Calculations with PBEsol in GPAW with local orbitals are carried out at several values of the biaxial strain in the (0001) plane until the maximum atomic spin moment of GaFe3 (P6_3/mmc) lies within 0.01 μB of 1.96 μB. The settings open to calculation are restricted to -1.5, 0, +1.5 and +3 %.

The first calculation, at 0 %, yields 2.03 μB. This is too high, and a single run cannot show which way to move, so a second run is made at -1.5 %. It gives 1.96 μB. The result meets the target within the tolerance, and the search stops here, after two runs.